I ask at which share of B replaced by Ga the lattice parameter c of Fe2B (I4/mcm) reaches 4.250 Å, within 0.005 Å, and answer this with PET-OMat-S calculations in UPET 0.3.1. Only the settings 0, 6.25, 12.5 and 25 % could be computed, so the answer has to be chosen from among them.

My first run, at 12.5 %, gives 4.261 Å. The value so far exceeds the target. To find the right direction, I make a second run at 0 % and find 4.212 Å.

With the target bracketed by 0 % and 12.5 %, I try 6.25 %, which lies between the two, and find 4.235 Å. No setting met the target. The target of 4.250 Å lies between the results for 6.25 % and 12.5 %, which are neighbouring settings, but neither result is within the tolerance. The closest is 12.5 %, with 4.261 Å. A linear interpolation between the two suggests the target would be reached at about 9.9 %.